Searching crystals that contain lithium for one with the wanted effective electron mass

Here is how I searched 15 crystals that contain lithium for an effective electron mass of 0.312 mₑ, to within 0.020 mₑ. Each candidate was calculated separately with PBEsol in SIESTA.

I already had the band gap of every candidate from previous calculations, listed below.

| candidate | band gap (eV) |
|---|---|
| Li16Sb2N8O (R-3) | 2.43 |
| CaLiBr3 (cubic perovskite) | 3.02 |
| CaLiHfNbO6 (F-43m) | 2.39 |
| LiTlGeF6 (F-43m) | 3.95 |
| Li4H3ClO3 (P2_1/m) | 4.66 |
| SrLi4N2 (I4_1/amd) | 0.94 |
| LiI (wurtzite) | 4.47 |
| LiZnSb (half-Heusler) | 0.88 |
| LiAgB2S4 (I-4) | 1.93 |
| Li2SnS2O (P1) | 1.39 |
| Li16Nb2P8O (R-3) | 1.77 |
| Li4Sn2SO5 (Cm) | 1.88 |
| Li4Cl3F (Pm-3m) | 5.79 |
| NaLi2P (Heusler) | 1.34 |
| Na4Li2CdBr8 (I4/mmm) | 3.44 |

The choice was guided by earlier results on crystals that contain lithium: those with a larger band gap mostly also have a larger effective electron mass.

The first crystal I calculated was Li4Sn2SO5, which gave 0.446 mₑ.

Too high. Next I took Li2SnS2O, whose band gap is smaller (1.39 eV), and got 0.392 mₑ.

The result exceeded the target, and a candidate with a smaller band gap was chosen, SrLi4N2 at 0.94 eV. This gave 0.255 mₑ.

A linear estimate from the two latest results gives a band gap near 1.13 eV. I picked NaLi2P, whose band gap of 1.34 eV is closest, and found 0.300 mₑ.

That makes this the crystal I was after, matching 0.312 mₑ closely enough.